**Control of the uniaxial stress of MoS2 (P6_3/mmc) by the strain along [1-100] under uniaxial stress**

At which strain along [1-100] under uniaxial stress does the uniaxial stress of MoS2 (P6_3/mmc) reach -4.6 GPa, within 0.4 GPa? PBE+D3(BJ) calculations in GPAW 26.7.0 answer this. Calculations are available only at the following settings: -2, -1, +1 and +2 %.

Starting at +1 %, the value comes out as 2.1 GPa.

The value so far is too high. Since more stretching needs more tensile stress, the next run uses -2 %, which gives -4.5 GPa. The result meets the target of -4.6 GPa within the tolerance, so no further run is needed. The search took two runs.